The mean nearest-neighbour distance of RbKAl2Ge2O8 (P3) as the biaxial strain in the (0001) plane is varied

Using GPAW 26.7.0 and PBE, we look for the biaxial strain in the (0001) plane at which the calculated mean nearest-neighbour distance of RbKAl2Ge2O8 (P3) equals 1.956 Å, allowing a deviation of 0.001 Å. The calculations in this exercise can only be run at the following settings: 0, +1, +2 and +3 %.

At 0 %, where we start, the calculation gives 1.952 Å. Our current result is too low, and we know that stretching a crystal usually moves its atoms apart. This tells us which side of the range to search, and the next run, with +2 %, gives 1.960 Å. A straight line through the last two runs reaches the target at about +1.0 %. The nearest available setting is +1 %, and it gives 1.956 Å. The result is within the accepted tolerance, so we can stop.